The aim is to find the biaxial strain in the (001) plane that brings the volume per atom of Li2Ga2Se3S (Cm) to 22.659 Å³ with a tolerance of 0.040 Å³. Calculations are carried out at the PET-MAD-S 1.6 level in UPET 0.3.1. The settings considered here are limited to -1, 0, +1 and +2 %.

An initial run at 0 % yields 22.369 Å³.

The result to date is too low. It is established that stretching a crystal usually gives it more volume, so the search continues with +2 %, for which a value of 22.893 Å³ is obtained.

A linear estimate from the two latest runs gives approximately +1.1 %. Running at the nearest available setting, +1 %, yields 22.639 Å³.

The target is reproduced within the tolerance, and the search terminates at this point.